The goal is a shear modulus of 87.0 GPa, within 2.0 GPa, among 11 crystals that contain magnesium. Each candidate is calculated in turn, using PBEsol in VASP 6.6.1.

For each candidate, the formation energy from earlier calculations is as follows.

\begin{tabular}{lr}
\hline
candidate & formation energy (eV/atom) \\
\hline
MgZn2CdTe4 (Cm) & -0.4808 \\
MgZn3Te2Se2 (P3m1) & -0.5872 \\
MgInBi (P4/nmm) & -0.1189 \\
LaMgBN (P4/nmm) & -0.7341 \\
MgAs2O6 (C2/m) & -1.5336 \\
SrMg2AlIn (I4mm) & -0.2184 \\
MgZnCd2S4 (Pm) & -0.8500 \\
MgCdTe2 (I-42d) & -0.5976 \\
Mg4AgAu3Sb4 (P-43m) & -0.4010 \\
MgAlGaO4 (Imma) & -2.6648 \\
CaMg2SbAs (P-3m1) & -0.8106 \\
\hline
\end{tabular}

For crystals that contain magnesium, earlier results mostly pair a higher formation energy with a lower shear modulus. Candidates are picked with this in mind. A first run on MgZn3Te2Se2 yields 20.1 GPa. Too low. Moving to a lower formation energy, we try MgAlGaO4 (-2.6648 eV/atom) and get 88.3 GPa. That matches the target of 87.0 GPa, and the search among crystals stops here.